Here the question is which of 9 crystals that contain indium reaches a minimum direct gap of 2.82 eV within 0.09 eV, answered by calculating one candidate at a time with mBJ in VASP. Before these calculations, the structures had been relaxed with PBE.

The table that follows gives the mean atomic mass of each candidate, known in advance.

| candidate | mean atomic mass (u) |
|---|---|
| YAlIn2N4 (I-42m) | 50.2 |
| Sc2GaIn2N5 (R3m) | 45.9 |
| AlIn2SbAs2 (Imm2) | 88.0 |
| Al2GaInN4 (I-42m) | 36.8 |
| AlGaIn2N4 (Pmm2) | 47.8 |
| InSb (wurtzite) | 118.3 |
| GaInO3 (P6_3/mmc) | 46.5 |
| In2O3 (C2/m) | 55.5 |
| InAlSb2 (P-4m2) | 96.3 |

Among crystals that contain indium, a higher mean atomic mass has mostly gone with a smaller minimum direct gap in earlier results, and the choice of candidates follows this trend.

1. For In2O3, the first candidate, the result is 2.71 eV.
2. Since the value falls short, a candidate with a lower mean atomic mass comes next. That is YAlIn2N4 (50.2 u), which gives 2.42 eV.
3. Contrary to the rule of thumb, the value for YAlIn2N4 lies further from the target, which indicates that the mean atomic mass alone does not decide the outcome. Since the value is below the target, the next choice is Al2GaInN4, whose mean atomic mass is lower at 36.8 u. The result is 2.78 eV.

Because this result lies within the tolerance, this crystal is the one sought, identified after three runs.